The question was which of 13 sheets that contain molybdenum has an ionisation energy of 5.483 eV, within 0.050 eV. The ionisation energy was calculated with r2SCAN+D3(BJ) in VASP 6.6.1, for one candidate at a time. The table below gives the mean nearest-neighbour distance for each candidate, as obtained in earlier calculations.

```
candidate          form  mean nearest-neighbour distance (Å)
WMoTeSe3       2 layers                               2.5594
ZrMo2O8    single layer                               1.7824
WMo3S8     single layer                               2.4007
MoTeSe         4 layers                               2.5984
MoTe4Br    single layer                               2.7623
W3MoS8     single layer                               2.4044
WMoTe2S2       3 layers                               2.5024
W2MoS6     single layer                               2.4044
WMoSe4         3 layers                               2.5270
WMoS4          2 layers                               2.4015
MoSe2          5 layers                               2.5267
WMoTe4     single layer                               2.7215
Mo2TeS3    single layer                               2.4484
```

The candidates were chosen with the help of earlier results for sheets that contain molybdenum, in which a larger mean nearest-neighbour distance mostly goes together with a lower ionisation energy.

The first calculation was done for ZrMo2O8 and gave an ionisation energy of 9.203 eV.

To bring the result down, WMoTeSe3 was taken next, as its mean nearest-neighbour distance of 2.5594 Å is larger. It gave 4.716 eV.

From a straight line through the last two results, a mean nearest-neighbour distance of about 2.4266 Å would be needed. Mo2TeS3, with 2.4484 Å, is the closest of those left and gave 5.577 eV.

The last two results, joined by a straight line, reach the target at a mean nearest-neighbour distance of about 2.4605 Å. The candidate nearest to this, WMoTe2S2 (2.5024 Å), gave 5.066 eV.

Based on the runs so far and the rule that guided them, a mean nearest-neighbour distance between 2.4484 Å and 2.5024 Å would be required. None of the remaining candidates lies in that interval, so the search has been ended. Mo2TeS3 came closest, at 5.577 eV.